Among 11 films with (11-20) faces, a surface energy of 0.93 J/m², within 0.05 J/m², is sought. Each candidate is calculated in turn with MACE-MPA-0+D3(BJ) in MACE.

The table gives the mean nearest-neighbour distance of every candidate from earlier calculations.

| candidate | crystal structure | film | mean nearest-neighbour distance (Å) |
|---|---|---|---|
| ScAlGaN3(11-20) | P3m1 | 9.7 Å | 1.9106 |
| LiNbO3(11-20) | R3c | 10.3 Å | 1.9008 |
| K2BrCl(11-20) | R-3m | 4.5 Å | 3.0395 |
| InAs(11-20) | wurtzite | 4.4 Å | 2.6042 |
| HfC(11-20) | P6_3mc | 3.8 Å | 2.1376 |
| GaP(11-20) | wurtzite | 5.8 Å | 2.3263 |
| In5Sb2AsP2(11-20) | R3m | 4.4 Å | 2.6040 |
| Zn3Cd2Se2S3(11-20) | R3m | 8.0 Å | 2.3705 |
| MgPbO3(11-20) | R3c | 10.8 Å | 2.0658 |
| Sc6TeO12(11-20) | R-3 | 9.2 Å | 1.9797 |
| ZnCdO2(11-20) | P3m1 | 3.4 Å | 1.9582 |

Within films with (11-20) faces, earlier results show mean nearest-neighbour distance and surface energy mostly moving in opposite directions, a larger mean nearest-neighbour distance with a lower surface energy. This guides the search.

1. First candidate: InAs(11-20). Its surface energy comes out as 0.58 J/m².
2. The value falls short of the target, so the next candidate has a smaller mean nearest-neighbour distance. Zn3Cd2Se2S3(11-20), at 2.3705 Å, gives 0.51 J/m².
3. The result for Zn3Cd2Se2S3(11-20) moved away from the target, against the rule of thumb, so mean nearest-neighbour distance is not all that counts. Since the value fell short of the target, HfC(11-20), with its smaller mean nearest-neighbour distance of 2.1376 Å, was taken next, giving 2.18 J/m².
4. The last two results, joined by a straight line, suggest a mean nearest-neighbour distance of about 2.3119 Å. The nearest candidate still available is GaP(11-20) at 2.3263 Å. It gives 0.91 J/m².

This meets the target within the tolerance, so the search ends here with this crystal.